We search 13 films with (100) faces for one with an ionisation energy of 5.456 eV to within 0.100 eV, running PBEsol calculations in VASP 6.6.1 one candidate at a time. Here is the band gap of each candidate, as found in earlier calculations.

```
candidate        crystal structure                    film  band gap (eV)
ZrHfO4(100)                  I-4m2                   8.0 Å            3.9
GePbSeS(100)                Pmn2_1                   8.0 Å            0.9
SnPb2TeSe2(100)               Immm                   4.3 Å            0.6
GaInAs2(100)                Pmn2_1                   4.2 Å            1.5
LiInO2(100)               I4_1/amd                   6.5 Å            1.9
In5As4P(100)                 I-4m2                   4.3 Å            1.5
ZnGeN2(100)                 Pna2_1                   5.5 Å            1.6
Si2Sn(100)                I4_1/amd         4.1 Å, H-capped            1.2
Na2CdSnTe4(100)              I-42m                  12.3 Å            0.8
In5Sb2P3(100)                I-4m2                   4.3 Å            1.0
ZrO2(100)                   Pca2_1                  13.1 Å            3.6
Al5Sb3As2(100)               I-4m2                   4.2 Å            1.2
YPO4(100)                        –  10 Å, O at the surface            5.0
```

Among films with (100) faces, a larger band gap has mostly gone with a higher ionisation energy in earlier results, which helps us decide what to try. Our first calculation is for YPO4(100), and it gives an ionisation energy of 7.313 eV. We need to come down, so we try a smaller band gap: LiInO2(100) at 1.9 eV, which gives 5.502 eV. This crystal is the one we were looking for, and the search stops here.